At which strain along [001] under uniaxial stress does TaNbC2 (C2/m) attain a volume per atom of 10.930 Å³, to within 0.009 Å³? This was determined from PBEsol calculations performed with GPAW 26.7.0. Calculations are available only at the following settings: -1.6, -0.8, 0, +0.8 and +1.6 %.

An initial calculation at 0 % yields 10.966 Å³. Because stretching a crystal usually gives it more volume, a value that is too high indicates on which side the target lies. The next run was therefore made at −0.8 % and yielded 10.924 Å³. The tolerance is thus satisfied, and the search terminates after two runs.